Search over biaxial strain in the (001) plane for a chosen strain normal to the plane of Al8Cu3Rh (C2)

The aim is to find the biaxial strain in the (001) plane that brings the strain normal to the plane of Al8Cu3Rh (C2) to 1.60 %, with a tolerance of 0.30 %. Runs were done with LDA in VASP. The available settings are limited to -2.4, -1.2, +1.2 and +2.4 %.

At -2.4 %, a value of 3.37 % is obtained. The value so far is too high. Since a crystal that is stretched in a plane usually gets thinner across it, the next run uses +1.2 %, which gives -1.65 %.

A straight line through the last two runs reaches the target at about -1.1 %. The nearest available setting is -1.2 %, which gives 1.75 %. The result is close enough to the target of 1.60 %, and three runs were needed in total.